The question is which of 12 crystals of space group Imm2 has a density of states near the Fermi level of 0.075 states/eV per atom, within 0.010 states/eV per atom. The density of states near the Fermi level is calculated with rSCAN in VASP, one candidate at a time. Before these calculations, the structures had been relaxed with a different method, PBEsol. The mean atomic mass of each candidate, known in advance, is listed here.

```
candidate	mean atomic mass (u)
ZrNbVN3	46.18
NiPt	126.89
HfTiCrN3	53.40
La2InSi2Pb	109.33
ZrTiNbN3	45.67
CdHg2TeSe2	133.19
Si3Ge2C	40.25
ZrHfNbN3	67.44
CaMgCuO3	29.32
TaNb3N4	64.46
Si2Ge2SnC	55.36
SiGe3Sn2	80.57
```

For crystals of space group Imm2, previous results suggest that the mean atomic mass and the density of states near the Fermi level tend to rise together. So a candidate with a higher mean atomic mass is likely to have a higher density of states near the Fermi level as well.

For Si2Ge2SnC, the first one tried, the density of states near the Fermi level is 0.214 states/eV per atom. That is too high, so the next candidate should have a lower mean atomic mass: Si3Ge2C, with 40.25 u. It gives 0.069 states/eV per atom. So this crystal is the one, found after two runs.